Setting the lattice parameter c of ZnGeN2 (P2_1/c) by varying the share of Ge replaced by Si

Which share of Ge replaced by Si gives ZnGeN2 (P2_1/c) a lattice parameter c of 5.45 Å, allowing 0.01 Å? The answer comes from calculations with PBE, run in the unnamed plane-wave code. Runs can only be done at 0, 25, 50, 75 and 100 %. Nothing in between is available.

A first run at 50 % gives a value of 5.41 Å. This is too low, and a single run does not show which way to go. A second run at 75 % gives 5.36 Å. A straight line through the last two runs reaches the target at about 30 %. The nearest available setting is 25 %, which gives 5.47 Å. Settings 25 % and 50 % are neighbours, and their results enclose 5.45 Å. Both miss the tolerance. The best available choice is 25 %, giving 5.47 Å, while a straight line between the two results crosses the target at about 33 %.